For TiSn3O8 (Immm), we are looking for the strain along [100] under uniaxial stress that gives a maximum zone-centre phonon frequency without LO shift of 721.06 cm⁻¹ within 0.60 cm⁻¹. Each run is a PBE calculation in the unnamed code. Only -4.5, -3, -1.5 and 0 % are open to us as settings for the runs.

First up is the run at 0 %, which gives 717.80 cm⁻¹.
A value that is too low from the very end of the range narrows things down to one side. Our next run therefore used −1.5 %, and it returned 721.42 cm⁻¹.
This meets the target of 721.06 cm⁻¹ within the tolerance, and the search is finished.